## Matching a target volume per atom in Fe2As (P4/nmm) by varying the biaxial strain in the (001) plane

The target is a volume per atom of 13.63 Å³ for Fe2As (P4/nmm), to within 0.02 Å³. Runs with PET-OMat-S in UPET at different values of the biaxial strain in the (001) plane are used to locate it. The calculations are restricted to the following settings: -0.75, 0, +0.75 and +1.5 %.

We begin at 0 %, which yields 13.37 Å³.

With the value too low, the choice of the next setting follows from the fact that stretching a crystal usually gives it more volume. Accordingly, +1.5 % is tried next, and it yields 13.63 Å³.

This is within the tolerance, and the search ends with two runs in total.